To find the biaxial strain in the (010) plane at which the density of SiGe (Cm) comes to 3.561 g/cm³ (within 0.008 g/cm³), I did a series of GFN1-xTB calculations with tblite. Only -1.6, -0.8, 0, +0.8 and +1.6 % are available as settings for these runs.

Starting at 0 %, the calculation gave 3.621 g/cm³. With the current value too high, and given that stretching a crystal usually lowers its density, the sensible next step was +0.8 %. It produced 3.582 g/cm³. The last two runs, joined by a straight line, point to roughly +1.23 %. I used +1.6 %, the closest available, and it gave 3.543 g/cm³. Neither of the adjacent settings +0.8 % and +1.6 % gets within the tolerance, although 3.561 g/cm³ lies between what they give. The best of them is +1.6 %, with 3.543 g/cm³. By linear interpolation the target would be reached at about +1.23 %, which is not one of the available settings.